This search looks for the biaxial strain in the (0001) plane that brings the density of Ga2In2TeSe3 (P3m1) to 5.788 g/cm³ within 0.020 g/cm³. All runs use PBE+D3(BJ) in GPAW. Only the settings -4.5, -3, -1.5 and 0 % were available for the runs.

With the setting at -1.5 %, the first result is 5.538 g/cm³.

So far the result is too low, and because stretching a crystal usually lowers its density, the search moves to -4.5 %. There the calculation gives 5.780 g/cm³. That result lies close enough to 5.788 g/cm³, so no further run is needed.